# Minimum direct gap among crystals that contain aluminium

This entry searches 12 crystals that contain aluminium for a minimum direct gap of 3.54 eV, allowing a deviation of 0.20 eV. Each candidate is calculated separately with HSE06 in VASP. Before these calculations, the structures were relaxed with a different method, PBEsol. Known in advance for all candidates is the mean atomic mass, as listed here:

| candidate | structure | mean atomic mass (u) |
|---|---|---|
| Al2InAsP2 | I-4m2 | 50.94 |
| Al3B2As3P2 | Imm2 | 38.93 |
| AlIn2Sb2P | P3m1 | 88.52 |
| InAlSb2 | F-43m | 96.33 |
| ScAlO3 | C2/m | 23.99 |
| Al2BSb2As | I-4m2 | 63.87 |
| La2ScAlO6 | I4/m | 44.58 |
| LiAlS2 | P3m1 | 24.51 |
| Al2BiAs | R3m | 84.47 |
| ScAl2N3 | Immm | 23.49 |
| AlIn2N3 | P3m1 | 49.77 |
| Al2InB3N6 | P3m1 | 23.77 |

For crystals that contain aluminium, previous results indicate that the minimum direct gap is mostly smaller where the mean atomic mass is higher. The choice of the next candidate is based on this trend. The first candidate is Al2BSb2As, for which the minimum direct gap comes out as 0.76 eV. The value lies below the target. The search therefore turns to LiAlS2, whose mean atomic mass of 24.51 u is lower, and obtains 2.66 eV. Being too low, this result points to a crystal with a lower mean atomic mass. The choice falls on Al2InB3N6 (23.77 u), which yields 1.80 eV. Against the expected tendency, Al2InB3N6 lies further from the target. Evidently the mean atomic mass does not determine the result alone. The search proceeds. A lower mean atomic mass is called for, as the last value was too low. For ScAl2N3, with a mean atomic mass of 23.49 u, the calculation gives 3.56 eV. The search thus ends with this crystal, whose value matches the target of 3.54 eV within the tolerance.